## Choosing the pressure for a wanted density of Al3Ni2 (P-3m1)

The density of Al3Ni2 (P-3m1) should come to 4.98 g/cm³, within 0.01 g/cm³. Runs with EAM in LAMMPS search for the pressure that gives it. Settings are limited to 0, 2, 4 and 6 GPa.

Starting at 0 GPa gives 4.90 g/cm³. The value so far is too low. Since pressure raises the density, the next run uses 2 GPa, which gives 4.98 g/cm³. This is within tolerance of the target, so the search ends.